## Effect of share of Ga replaced by Al on the transverse speed of sound of Ga3In4As7 (C2)

The share of Ga replaced by Al at which Ga3In4As7 (C2) attains a transverse speed of sound of 2.53 km/s, within 0.01 km/s, is sought through calculations with PET-MAD-S 1.6 in UPET. The computed data cover only the settings 0, 33.3, 66.7 and 100 %.

A first calculation at 0 % yields 2.40 km/s.

Since the result at the extreme setting was already too low, the search continues on the one remaining side with 33.3 %, which gives 2.44 km/s.

Going further in the same direction, the run at 66.7 % gives 2.49 km/s.

A straight line through the last two runs reaches the target at about 93 %, and the nearest available setting, 100 %, gives 2.53 km/s.

The target of 2.53 km/s is thus met within the tolerance.